Tuning the minimum direct gap of HgO (C2/c) by pressure

Aim: the pressure that brings the minimum direct gap of HgO (C2/c) to 1.209 eV, within 0.010 eV. Method: r2SCAN-L in VASP. Before these calculations, I had relaxed the crystal structures with HSE06+D3. The set of settings I can compute is fixed to 0, 1.5, 3, 4.5 and 6 GPa, and no other setting can be checked.

At 0 GPa, the first calculation yields 1.472 eV. 1.5 GPa is my second choice: the first run sat at one end of the available settings and returned a value that was too high, so the remaining options all lie on one side. The run with 1.5 GPa gives 1.394 eV. The linear estimate from the last two runs is about 5.1 GPa. The closest setting is 4.5 GPa. It gives 1.264 eV. From a straight line through the last two results, I expect the target near 5.8 GPa. At 6 GPa, the nearest setting I can use, the result is 1.206 eV. This is close enough to 1.209 eV, so no further run is needed.